## Young's modulus of Ag5Hg4 (I4/mmm) versus share of Ag replaced by Pd: search for a target value

Target: a Young's modulus of 69.70 GPa for Ag5Hg4 (I4/mmm), within 2.00 GPa. The share of Ag replaced by Pd is varied, and each run is calculated with MACE-MPA-0 in MACE. The available settings are limited to 20, 60, 80 and 100 %.

A first run at 20 % gives 34.62 GPa. With the value of the first run too low at the extreme setting, the search can proceed in one direction only. It continues with 80 %, giving 65.74 GPa. The step was too small. Going further, to 100 %, gives 75.75 GPa. The target of 69.70 GPa lies between the results for 80 % and 100 %, which are neighbouring settings, yet neither result is within tolerance. The search ends without a match. The nearest result, 65.74 GPa, comes from 80 %. Linear interpolation places the target at about 88 %.